We have 9 crystals that contain arsenic. We want one with a transverse speed of sound of 3.776 km/s, give or take 0.060 km/s. Each candidate is calculated separately with LDA in SIESTA 5.4.2. The next table shows one known value per candidate. It is the mean nearest-neighbour distance, taken from earlier calculations.

| candidate | structure | mean nearest-neighbour distance (Å) |
|---|---|---|
| Al4AsP3 | P-43m | 2.3731 |
| RuAs2 | Pnnm | 2.4342 |
| ZnSnAs2 | P-4m2 | 2.4861 |
| Al2AsP | R3m | 2.3845 |
| TiAs | rock salt | 2.5515 |
| Al2BiAs | P-4m2 | 2.5514 |
| AlInAs2 | P-4m2 | 2.5023 |
| GaInAs2 | P4/mmm | 2.7416 |
| InAs | wurtzite | 2.6212 |

Here is a useful pattern from earlier results. Among crystals that contain arsenic, the transverse speed of sound is mostly lower when the mean nearest-neighbour distance is larger. This guides the search.

Our first choice is Al2BiAs. For it we obtain 2.420 km/s.

This falls short of the target. Next we look for a smaller mean nearest-neighbour distance. We take Al4AsP3, whose mean nearest-neighbour distance is 2.3731 Å. It yields 4.063 km/s.

By a straight line through the last two points, the target lies near 2.4042 Å in mean nearest-neighbour distance. Al2AsP (2.3845 Å) is nearest and gives 3.755 km/s.

This crystal fits. The search is over.